Calculations with HSE06@PBE in GPAW 26.7.0 are used to find the biaxial strain in the (001) plane at which the minimum direct gap of GaN (rock salt) matches 3.42 eV, with a tolerance of 0.01 eV. Prior to these calculations, the crystal structures were relaxed with PBE. Runs were possible at -4.5, -3, -1.5 and 0 % only, and the discussion below is confined to these settings.

Beginning at 0 %, the first run returns 3.39 eV. With the initial run placed at the end of the range and its result lying below the target, every remaining candidate setting lies on a single side. Of these, -3 % is taken next, and it gives 3.46 eV. The straight line defined by the last two results crosses the target at roughly -1.3 %. The run at -1.5 %, the nearest setting, gives 3.42 eV. As this value is within the tolerance of the target, the search is concluded, having required three runs in total.